Which of the crystals that contain phosphorus has the target minimum direct gap?

This search covers 14 crystals that contain phosphorus. The goal is a minimum direct gap of 2.1 eV within 0.1 eV, and we calculate candidates one at a time using r2SCAN+rVV10 in VASP. Below is the formation energy of each candidate, as found in earlier calculations.

```
candidate   structure  formation energy (eV/atom)
SnPHO3             Cc                      -1.705
Al3PSeS2           Cm                      -0.728
BP               Fmm2                      -0.074
Al2PN            Amm2                      -0.591
BP              P-6m2                      -0.080
Al2AsP          P-4m2                      -0.663
Pb4P2Te2S5       R-3m                      -0.349
Al2B4P3N3        Amm2                      -0.398
Ga2PN            Amm2                      -0.051
B2PN             C2/m                      -0.338
In4AsP3          Amm2                      -0.346
Al2GaAsP2        P3m1                      -0.609
GePS3              Pc                      -0.361
Al2SbP          P-4m2                      -0.399
```

Among crystals that contain phosphorus, a higher formation energy has mostly gone with a smaller minimum direct gap in earlier results. We use that to guide the choice.

1. We start with SnPHO3, which gives a minimum direct gap of 4.0 eV.
2. The result is too high, so the next formation energy should be higher. Al3PSeS2 has -0.728 eV/atom. It gives 2.2 eV.

So this is the one, and no further candidates need checking.